Which of 12 crystals that contain gold has a longitudinal speed of sound of 4.8 km/s, within 0.1 km/s? We calculate the longitudinal speed of sound one candidate at a time with AM05 in SIESTA.

Below, each candidate comes with its known mean atomic mass.

| candidate | mean atomic mass (u) |
|---|---|
| Fe3Au (Cu3Au type) | 91.13 |
| Ag3Au (Cu3Au type) | 130.15 |
| Co3Au (Cu3Au type) | 93.44 |
| AuPt3 (Cu3Au type) | 195.55 |
| LuAu (CsCl type) | 185.97 |
| Al5AuS8 (F-43m) | 42.03 |
| CsK3Au4 (Im-3m) | 129.76 |
| YAu (CsCl type) | 142.94 |
| CsAu (CsCl type) | 164.94 |
| AgAu3O2 (R-3m) | 121.80 |
| Ni3Au (Cu3Au type) | 93.26 |
| Cs3KAu4 (Im-3m) | 153.21 |

Earlier results for crystals that contain gold suggest a rule of thumb. If the mean atomic mass is higher, the longitudinal speed of sound is mostly lower, and this steers the search.

Our first calculation, for YAu, yields 3.9 km/s. The result is too low. Next comes AgAu3O2, whose mean atomic mass is lower at 121.80 u, and it yields 2.9 km/s. AgAu3O2 moves the result away from the target, which shows the limits of the mean atomic mass as a guide. We need a higher result, so we take Al5AuS8, with a lower mean atomic mass of 42.03 u. The calculation gives 6.1 km/s. From the last two points, a straight line gave about 74.44 u for the mean atomic mass at the target. Fe3Au, with 91.13 u, was nearest among those left and gave 4.9 km/s. This crystal meets the target of 4.8 km/s, so the search ends after four runs.